Finding the thickness of a film with (11-20) faces at which AgW2 (CdI2 type) attains a chosen mean nearest-neighbour distance

Using SevenNet-l3i5 in SevenNet, I searched for the thickness of a film with (11-20) faces at which the calculated mean nearest-neighbour distance of AgW2 (CdI2 type) equals 2.716 Å to within 0.006 Å. Calculations can be carried out only at the following settings: 4.6, 6.9, 9.3 and 11.6 Å.

I started the search at 9.3 Å, which gave 2.698 Å. The result is too low, but one point cannot show the direction of change, so I added a run at 4.6 Å. This gave 2.554 Å.

This step went the wrong way, so the next run used 11.6 Å, on the opposite side. It gave 2.714 Å. The result agrees with the target within the tolerance, and the search was complete after three runs.